Which of 11 films with (110) faces has a surface energy of 2.354 J/m², within 0.100 J/m²? The surface energy is calculated for one candidate at a time with LDA in SIESTA.

The table lists the mean nearest-neighbour distance of every candidate, taken from earlier calculations.

```
candidate     crystal structure    film  mean nearest-neighbour distance (Å)
HfN(110)              rock salt  11.3 Å                                 2.17
NbO(110)                  Pm-3m   9.9 Å                                 2.01
MgCdAg2(110)            Heusler   7.0 Å                                 2.80
MnPtSb(110)        half-Heusler   8.8 Å                                 2.57
Cu(110)                     fcc   8.8 Å                                 2.43
Pd(110)                     fcc   5.5 Å                                 2.65
In(110)                     bcc  15.7 Å                                 3.19
AlCo(110)             CsCl type   3.9 Å                                 2.45
MgAu(110)             CsCl type  11.5 Å                                 2.77
SrSe(110)             rock salt  15.4 Å                                 3.02
GeSnSe2(110)             Cmc2_1   8.3 Å                                 2.63
```

Among films with (110) faces, a larger mean nearest-neighbour distance has mostly gone with a lower surface energy in earlier results, and the search uses this.

First comes NbO(110), whose surface energy is 3.082 J/m². Since the value exceeds the target, HfN(110) follows, with a larger mean nearest-neighbour distance of 2.17 Å. It yields 3.368 J/m². The result for HfN(110) moved away from the target, against the rule of thumb. So the mean nearest-neighbour distance is not all that counts, and the search continues. To lower the result, we choose AlCo(110), whose mean nearest-neighbour distance of 2.45 Å is larger. The calculation gives 2.832 J/m². The last two results, joined by a straight line, reach the target at a mean nearest-neighbour distance of about 2.70 Å. Next comes Pd(110), the closest left at 2.65 Å, which gives 2.365 J/m². That settles the search: this crystal is the one wanted.